## Selecting from crystals of space group P3m1 by elastic constant C11

Among 12 crystals of space group P3m1, which has an elastic constant C11 of 81.42 GPa, within 10.00 GPa? We calculate the elastic constant C11 for one candidate after another with PET-OMat-S in UPET. For each candidate, the mean nearest-neighbour distance from earlier calculations is:

| candidate | mean nearest-neighbour distance (Å) |
|---|---|
| ScIn4SbAs5N | 2.5568 |
| Cr2W2P3N | 2.3093 |
| Pt2IrMo3Si3 | 2.5109 |
| AlRh | 2.5387 |
| Ta2NbMoP4 | 2.5167 |
| CoRh | 2.5248 |
| TaNbCrN3 | 2.1296 |
| Co5Ni2Cu | 2.4568 |
| MnCoNi2 | 2.4568 |
| Co10NiAg | 2.4573 |
| CdHgSnSe3 | 2.7396 |
| CrWMo2N4 | 2.1182 |

Earlier results for crystals of space group P3m1 show that those with a larger mean nearest-neighbour distance mostly have a lower elastic constant C11. This guides the choice of the next candidate.

We begin with TaNbCrN3 and obtain 432.04 GPa. The value exceeds the target, so the choice moves to a larger mean nearest-neighbour distance. ScIn4SbAs5N (2.5568 Å) gives 59.06 GPa. A straight line through the last two results puts the target at a mean nearest-neighbour distance of about 2.5312 Å. Of the remaining candidates, CoRh comes nearest (2.5248 Å). It gives 373.63 GPa. This result is too high. A crystal with a larger mean nearest-neighbour distance is tried next. That is AlRh, with a mean nearest-neighbour distance of 2.5387 Å. It gives 230.84 GPa. Result: no crystal found. The target was 81.42 GPa, and by the guiding rule the mean nearest-neighbour distance of a suitable crystal should lie between 2.5387 Å and 2.5568 Å. None of the candidates not yet tried has mean nearest-neighbour distance in this interval. The nearest value obtained was 59.06 GPa, for ScIn4SbAs5N.